At which biaxial strain in the (0001) plane does the volume per atom of Co (hcp) reach 10.543 Å³, within 0.020 Å³? This section answers the question with PBEsol calculations in VASP. Calculations are available only at -1.6, -0.8, 0, +0.8 and +1.6 %.

Beginning at 0 %, the calculation returns 10.297 Å³. It is known that stretching a crystal usually gives it more volume. Given a result that is too low, the search continued with +0.8 %, which gave 10.431 Å³. A straight line through the last two runs reaches the target at about +1.47 %. The nearest available setting is +1.6 %, which gives 10.550 Å³. With this result inside the tolerance, the search is complete.